**Search for the volume per atom that gives In (bcc) a target pressure**

The volume per atom is to be found at which In (bcc) has a pressure of 3.7 GPa, within 0.4 GPa. Calculations are done with BLYP in the unnamed plane-wave code. Calculations are possible at 26.685, 27.745, 30.268, 31.529, 32.79, 34.051 and 35.312 Å³ and at no other setting.

A first run at 32.79 Å³ gives -0.8 GPa. So far the result is too low. It is known that a smaller volume means a higher pressure. The next setting was therefore 30.268 Å³, which gave 0.9 GPa. The last two runs, joined by a straight line, point to about 26.1 Å³. At 26.685 Å³, the nearest available, 5.6 GPa is obtained. A straight line through the two latest results meets the target at about 28.1 Å³. The setting 27.745 Å³ is taken as nearest and gives 3.8 GPa. The target of 3.7 GPa is met within the tolerance. The search is complete after four runs.